## Finding the share of Ni replaced by Fe that gives Ni3C (R-3c) a set mean nearest-neighbour distance

The task is to set the share of Ni replaced by Fe so that the mean nearest-neighbour distance of Ni3C (R-3c) is 1.881 Å, give or take 0.001 Å. We use PET-OMat-S calculations in UPET. Only the following settings are possible for the runs: 0, 33.3, 66.7, 83.3 and 100 %.

The first result, at 100 %, is 1.912 Å.

The search started at one end of the range, and the result was too high. That leaves only the settings on one side. I chose 83.3 % for the next run. The result was 1.902 Å.

The last two runs give a linear estimate of about 48 %. The nearest available setting is 33.3 %. It gives 1.883 Å.

The last step helped, but it was too small. The next run is at 0 %, further on. It gives 1.881 Å.

This result is within the tolerance. The search took four runs in total.